## Finding the strain along [11-20] under uniaxial stress that gives BaSr2Ti3O9 (P-3m1) a chosen band gap

Let's find the strain along [11-20] under uniaxial stress at which the band gap of BaSr2Ti3O9 (P-3m1) hits 3.229 eV, within 0.006 eV. We use VASP 6.6.1 with HSE06 for each run. One thing to keep in mind is that the structures were relaxed with r2SCAN before these calculations were done. The settings we can run are 0, +0.8, +1.6 and +2.4 %, and those are the only ones available to us.

Starting at 0 %, we get 3.262 eV. Starting at the edge of the available settings gave a value above what we want. Nothing lies past that edge, so the search can only continue inward, with +0.8 %. That run gives 3.226 eV. That is within the tolerance, and the search stops after two runs. An interpolation between the runs suggests that exactly 3.229 eV is reached at about +0.733 %.